The task: find, among 16 crystals that contain zinc, a crystal whose minimum direct gap comes within 0.1 eV of 3.2 eV. GPAW 26.7.0 computes one candidate after the other with LDA. A prior relaxation with HSE06 fixes the crystal structures used here. The search can draw on the mean atomic mass, known for all candidates and listed below.

| candidate | mean atomic mass (u) |
|---|---|
| ZnSnPbSe3 (P3m1) | 104.7 |
| ZnAg2SiS4 (I-4) | 54.7 |
| ZnCdPbSe3 (P3m1) | 103.7 |
| ZnS (P6_3mc) | 48.7 |
| ZnCN2 (R-3m) | 26.4 |
| ZnHgPbSe3 (P3m1) | 118.3 |
| Zn2BeTeSe2 (P3m1) | 70.9 |
| ZnS (P4_2/mnm) | 48.7 |
| ZnTe (P6_422) | 96.5 |
| Zn2SiSnO6 (R3) | 37.4 |
| ZnS (zinc blende) | 48.7 |
| MgZnPbSe3 (P3m1) | 89.0 |
| HfZn2SiO6 (R3) | 43.3 |
| ZnGa2O4 (spinel) | 38.4 |
| ZnS (wurtzite) | 48.7 |
| ZnSnAsP (I2_12_12_1) | 72.5 |

For crystals that contain zinc, earlier results link the two properties in opposite directions: where the mean atomic mass is higher, the minimum direct gap is mostly smaller. That pattern steers the search. First up is ZnS (P6_3mc), yielding 1.8 eV. That is too low, so we pick a crystal with a lower mean atomic mass: ZnCN2, with 26.4 u. It gives 3.2 eV. This is the crystal the search is after, found after two runs.